## Screening crystals of three elements by minimum direct gap

Problem: which of 13 crystals of three elements has a minimum direct gap of 3.05 eV, within 0.10 eV? The minimum direct gap is calculated with PBE0 in PySCF, one candidate at a time. All structures come from an earlier relaxation with PBEsol, a different method. For all candidates, the mean atomic mass is given below:

```
candidate        mean atomic mass (u)
Al3P2N (P3m1)                      26
Zn2TeS (P3m1)                      73
TiSiO4 (F-43m)                     23
HgCdSe2 (P-4m2)                   118
ZrSiC2 (P6_3mc)                    36
ZnGeN2 (P3m1)                      42
AlGa2As3 (P3m1)                    65
Pb2TeS (R-3m)                     144
VAlC2 (P6_3mc)                     25
Al2InP3 (Imm2)                     44
ZnSnAs2 (P-4m2)                    83
ZrSiO4 (Cmmm)                      31
Al2InSb3 (Imm2)                    89
```

Among crystals of three elements, a higher mean atomic mass has mostly gone with a smaller minimum direct gap in earlier results, so the search uses this as a guide. Starting with ZrSiO4, the result is 3.68 eV. Too high. Next is Al2InP3, chosen for its higher mean atomic mass of 44 u, and it gives 3.09 eV. This is the crystal that was looked for, so the search ends here.